A search was made for the biaxial strain in the (001) plane that brought the mean nearest-neighbour distance of Ba2TiSnO6 (P4/mmm) to 2.1692 Å, within 0.0010 Å, using calculations with PBEsol in ABINIT. The calculations were restricted to -1, 0, +1 and +2 %, and no other settings were available.

The first run, at -1 %, gave 2.1533 Å.
The current value was too low, and because stretching a crystal usually moves its atoms apart, the search turned to the side this implied. At 0 % the result was 2.1608 Å.
Drawing a straight line through the two most recent results gave an estimate of about +1.1 %. At +1 %, the nearest setting available, the value was 2.1686 Å.
This met the target of 2.1692 Å within the tolerance, and no further runs were made.

The table below lists each of these runs in the order in which it was performed.

\begin{tabular}{lr}
\hline
strain (\%) & mean nearest-neighbour distance (Å) \\
\hline
-1 & 2.1533 \\
0 & 2.1608 \\
1 & 2.1686 \\
\hline
\end{tabular}